### Selecting from crystals of space group Pnma by mean nearest-neighbour distance

Among 12 crystals of space group Pnma, one with a mean nearest-neighbour distance of 2.1365 Å, within 0.0400 Å, is sought. Candidates are calculated one at a time with PBEsol in VASP.

For all candidates, the mean atomic mass is known in advance:

```
candidate  mean atomic mass (u)
BaO2                       56.4
CoAs                       66.9
MnNiSi                     47.2
YScO3                      36.4
GeS                        52.3
Sr2Pb                     127.5
K2S3                       34.9
RuAs                       88.0
SbSeI                     109.2
Cs2PO3F                    52.0
KClO3                      24.5
BiSbS3                     85.4
```

For crystals of space group Pnma, earlier results show that a higher mean atomic mass mostly goes with a larger mean nearest-neighbour distance, and this guides the choice. The calculation for Sr2Pb, taken first, yields 3.3760 Å. Too high. Moving to a lower mean atomic mass, the next candidate is YScO3 (36.4 u), which gives 2.1088 Å. This is the crystal in question, and no further candidates need be examined.